The question here is at which share of Te replaced by S the maximum zone-centre vibration frequency of MgTe (wurtzite) reaches 341.1 cm⁻¹, within 2.0 cm⁻¹. Calculations with PBEsol in the unnamed code answer it. Keep in mind that we can only run the calculations at 0, 25, 50, 75 and 100 %, so the answer has to be one of those settings.

Starting at 100 %, the value is 346.9 cm⁻¹.

Starting at an extreme setting has a useful consequence here: the value was too high, so every remaining candidate lies on the same side. The next run used 75 % and returned 341.3 cm⁻¹. Since this is within the tolerance, the search is finished, with two runs in total.